Search over share of Co replaced by Ni for a target shear modulus in CoSi2 (fluorite)

The question for this part of the work was at what share of Co replaced by Ni the shear modulus of CoSi2 (fluorite) comes to 70 GPa, within 2 GPa. We answered it with PET-OMAD-S calculations in UPET 0.3.1. Only the settings 0, 25, 50, 75 and 100 % were available for runs, and no values between them have been computed.

We began at 0 % and obtained 84 GPa. Since the first result was too high and had come from a setting at the edge of the range, every remaining candidate lay on a single side of it. The search moved to 50 %, and this run gave 79 GPa.

Because the last step was too short, we took the next one further in the same direction, to 100 %, and obtained 49 GPa. A straight line through the last two runs reaches the target at about 65 %. The nearest available setting is 75 %, and the run there gave 70 GPa. Since this is within the tolerance, the search was complete.